The task is to find which of 9 crystals of space group P4/mmm has a net spin moment per atom of 0.66 μB, within 0.08 μB. The net spin moment per atom is calculated for one candidate at a time, with PW91 in SIESTA. All structures had been relaxed with PBEsol before the properties were calculated with a different method.

Each candidate has already had its density of states near the Fermi level calculated, and these earlier results are summarised below.

```json
[
  {"candidate": "RuSnPb2O6", "DOS within 0.2 eV of the Fermi level (states/eV per atom)": 0.33},
  {"candidate": "Mn6ZnGeC2", "DOS within 0.2 eV of the Fermi level (states/eV per atom)": 0.76},
  {"candidate": "Fe3Co", "DOS within 0.2 eV of the Fermi level (states/eV per atom)": 0.52},
  {"candidate": "Fe2Co5Ni", "DOS within 0.2 eV of the Fermi level (states/eV per atom)": 1.05},
  {"candidate": "BaTi3O6", "DOS within 0.2 eV of the Fermi level (states/eV per atom)": 0.34},
  {"candidate": "Ba2TaRuO6", "DOS within 0.2 eV of the Fermi level (states/eV per atom)": 0.28},
  {"candidate": "Ba2CoMoO6", "DOS within 0.2 eV of the Fermi level (states/eV per atom)": 0.37},
  {"candidate": "BaFe2SnO6", "DOS within 0.2 eV of the Fermi level (states/eV per atom)": 0.39},
  {"candidate": "Mn2CoNi", "DOS within 0.2 eV of the Fermi level (states/eV per atom)": 0.74}
]
```

Since earlier results for crystals of space group P4/mmm show that a higher density of states near the Fermi level mostly comes with a larger net spin moment per atom, we choose the next candidate with this in mind.

Beginning with Fe2Co5Ni, we find a net spin moment per atom of 1.71 μB. That is too high, so the next candidate should have a lower density of states near the Fermi level: Mn2CoNi, with 0.74 states/eV per atom, which gives 2.18 μB. Contrary to the rule of thumb, Mn2CoNi takes us further from the target. The density of states near the Fermi level evidently does not decide everything, and we go on from here. Since the result is above the target, we turn to a crystal with a lower density of states near the Fermi level, namely Ba2TaRuO6 (0.28 states/eV per atom). It gives 0.10 μB. The linear estimate from the last two results is a density of states near the Fermi level of roughly 0.40 states/eV per atom. Among those left, BaFe2SnO6, at 0.39 states/eV per atom, is nearest, and its calculation gives 0.66 μB. This is the crystal we were looking for, so the search ends here after four runs.